**Searching among crystals of two elements for a target mean nearest-neighbour distance**

Among 14 crystals of two elements, we look for a mean nearest-neighbour distance of 2.7710 Å, within 0.0400 Å, by computing one candidate at a time with r2SCAN in VASP 6.6.1. All candidates come with a known mean atomic mass, given in the following table.

| candidate | structure | mean atomic mass (u) |
|---|---|---|
| VH2 | fluorite | 18 |
| AlCo | Pnma | 43 |
| Ir3Ge7 | Im-3m | 109 |
| Ti3Al4 | I4/mmm | 36 |
| Na2O | Pn-3m | 21 |
| GeP2 | Pa-3 | 45 |
| ZnPb3 | P6_3/mmc | 172 |
| MgAl2 | Cmcm | 26 |
| AgBr | zinc blende | 94 |
| Pd3Ir | Cu3Au type | 128 |
| GeS2 | I-42d | 46 |
| TiH2 | fluorite | 17 |
| Ti2Ag | I4/mmm | 68 |
| Sn3P2 | Pn-3m | 84 |

Earlier results for crystals of two elements show that those with a higher mean atomic mass mostly have a larger mean nearest-neighbour distance, and this guides the choice of candidates. ZnPb3 comes first, with a calculated mean nearest-neighbour distance of 3.3237 Å. To bring the value down, we move to Ir3Ge7, which has a lower mean atomic mass (109 u). Its result is 2.5385 Å. From a straight line through the two most recent results, the target corresponds to a mean atomic mass of about 128 u. The closest remaining crystal is Pd3Ir (128 u), with a result of 2.7503 Å. With this result inside the tolerance, the search identifies this crystal and concludes after three runs.